The aim is an electron affinity of 2.09 eV (within 0.06 eV) among 14 films that contain gallium. PBE0@PBE calculations in GPAW treat one candidate at a time. All structures had previously been relaxed at the PBEsol level. From earlier calculations, the band gap of every candidate is already known and is given in the following table.

```
candidate,crystal structure,film,band gap (eV)
Ga3AlN4(11-20),P3m1,6.3 Å,4.04
GaInP2(110),Pmn2_1,10.7 Å,2.40
GaInN2(010),Cm,8.4 Å,2.41
Ga3As2P(11-20),P3m1,9.9 Å,2.08
GaP(110),zinc blende,7.7 Å,2.53
Li2Ga2S3O(11-20),–,"8 Å, O at the surface",4.16
Ga2O3(100),C2/m,17.9 Å,4.73
LiGaS2(010),Pna2_1,11.8 Å,4.80
GaIn2AsP2(100),Imm2,8.2 Å,2.51
AlGa2N3(010),Immm,8.3 Å,2.81
AlGaO3(0001),R-3,8.8 Å,6.28
AlGaB2N4(010),Cm,4.2 Å,3.50
Ga5B2N7(110),–,"11 Å, B at the surface",3.32
GaIn2N3(110),–,"11 Å, Ga at the surface",1.46
```

Earlier results for films that contain gallium indicate that those with a larger band gap mostly have a smaller electron affinity, which is used to guide the search.

We begin with GaIn2AsP2(100), obtaining 3.33 eV.

Since the value is too high, Ga2O3(100) is tried next, having a larger band gap of 4.73 eV. It yields 4.04 eV.

The result for Ga2O3(100) moved away from the target, against the rule of thumb, so band gap is not the only factor. The search continues. Next is AlGaO3(0001), whose band gap of 6.28 eV is larger. Its result is 2.07 eV.

With this, the crystal sought is found after three runs.